We look for a crystal among 9 crystals that contain tin whose formation energy is -2.622 eV/atom, within 0.090 eV/atom. The formation energy is calculated with SevenNet-0, using SevenNet, for one candidate after the other. From earlier calculations, the candidates have the following values of volume per atom.

| candidate | structure | volume per atom (Å³) |
|---|---|---|
| Ba3NbSn2O9 | P-3m1 | 14.98 |
| Ni2AuSn3 | P6_3/mmc | 19.31 |
| MgNi2Sn | Heusler | 14.57 |
| HfTiSn2O6 | Pmm2 | 14.05 |
| Sr4Zr2SnPbO12 | P4/m | 14.47 |
| Li2Au3Sn | C2/m | 17.80 |
| TaSn2BiO6 | R-3 | 15.30 |
| Si3Sn | P3m1 | 23.56 |
| SnSiO4 | P321 | 19.91 |

For crystals that contain tin, a larger volume per atom has mostly gone together with a higher formation energy in earlier results, and this helps us decide which candidate to try.

The search starts with TaSn2BiO6, which gives -1.741 eV/atom.

That is too high. Moving to a smaller volume per atom, we take Sr4Zr2SnPbO12, whose volume per atom is 14.47 Å³. Its result is -2.624 eV/atom.

The search ends here, as this crystal matches what we were looking for.